The question is which pressure brings the change in volume per atom of WMoTe4 (P-6m2) to -3.71 %, within 0.30 %. Runs with r2SCAN+rVV10 in VASP are used to find it. The available runs cover the settings 1.5, 3, 4.5 and 6 GPa. No other setting can be run.

Starting at 4.5 GPa, the calculation returns -8.42 %.

This value is too low. A single run does not show which way to go, so a second run is made at 1.5 GPa. It gives -3.61 %.

This result lies within the tolerance, so the search ends here.